At which shear strain between [110] and [001] does the mean nearest-neighbour distance of Ni3Pt (Cu3Au type) reach 2.542 Å, within 0.002 Å? Calculations with r2SCAN in VASP answer this. Runs are available only at 0, +1.2, +2.4 and +3.6 %.

Starting at 0 %, we obtain 2.562 Å. With the first run at an extreme setting and its value too high, the search can only continue to one side. +1.2 % gives 2.552 Å.

A straight line through the last two runs reaches the target near +2.4 %. The nearest available setting, +2.4 %, gives 2.541 Å. The target, 2.542 Å, is met within tolerance, and the search ends.